This entry looks for the pressure at which BiSbO4 (Cmmm) has a minimum direct gap of 1.926 eV, within 0.006 eV. The runs use PBEsol in VASP. The choice of setting is limited to 0, 4, 8 and 12 GPa.

The first run, at 12 GPa, gives 2.000 eV.

The first run sat at the edge of the available settings. It came out too high. Settings on only one side are left to try. The run with 4 GPa gives 1.927 eV.

This lies close enough to the target of 1.926 eV. The search stops after two runs.